## Finding the pressure at which PbTiO3 (cubic perovskite) reaches a target band gap

To locate the pressure at which PbTiO3 (cubic perovskite) attains a band gap of 1.53 eV within 0.01 eV, we performed PBE calculations in CP2K 2026.2 at several settings. Runs are available at 0, 4, 8 and 16 GPa and at no other setting.

A first calculation at 0 GPa gives a value of 1.63 eV. With the first run placed at the outermost setting and its result above the target, every remaining candidate lies on one side. The next step is 4 GPa, and it gives 1.60 eV. A straight line through the last two runs reaches the target at about 13.3 GPa. The nearest available setting is 16 GPa, and there the calculation gives 1.53 eV. The result therefore agrees with the target of 1.53 eV within the tolerance, and no further runs are needed.

All calculations made in the course of this search appear in the table below, in the order in which they were run.

| pressure (GPa) | band gap (eV) |
|---|---|
| 0 | 1.63 |
| 4 | 1.60 |
| 16 | 1.53 |